Calculations with rSCAN in VASP serve to find the biaxial strain in the (110) plane that brings the volume per atom of Al5As2P3 (I-4m2) to 20.828 Å³, to within 0.030 Å³. Calculations are available only at -2.25, -1.5, -0.75 and 0 %, so the answer must be chosen from these settings.

The search begins at 0 % with a value of 21.363 Å³. The value so far is too high. Since stretching a crystal usually gives it more volume, the next run uses −1.5 %, which gives 21.020 Å³. From a linear estimate based on the last two runs, the target should lie near −2.34 %. The run at −2.25 %, the nearest available setting, gives 20.843 Å³. With this result inside the tolerance, the search stops.